# Searching crystals that contain sulfur for a given band gap

Which of 8 crystals that contain sulfur has a band gap of 0.53 eV, within 0.10 eV? I worked through them one at a time with TASK calculations in GPAW. I took the crystal structures from an earlier relaxation with PBEsol and did not relax them again.

For each candidate I already had the mean atomic mass, shown in this table.

```
candidate       structure  mean atomic mass (u)
AgHS               Pmc2_1                    47
Ba3SO2             I4/mmm                    79
BaS2                 C2/c                    67
Cu2HgSiTe3S            Cm                    96
K2S          antifluorite                    37
Mg2SO              P4/mmm                    24
CdHgS2             Pmn2_1                    94
Al2Ag2SO3              C2                    44
```

In earlier results for crystals that contain sulfur, the ones with a higher mean atomic mass mostly had a smaller band gap, which is what I used here. I began with CdHgS2. Its band gap comes out at 1.48 eV. This is too high, so a crystal with a higher mean atomic mass is next: Cu2HgSiTe3S, with 96 u. It gives 0.48 eV. This crystal is the one I was searching for.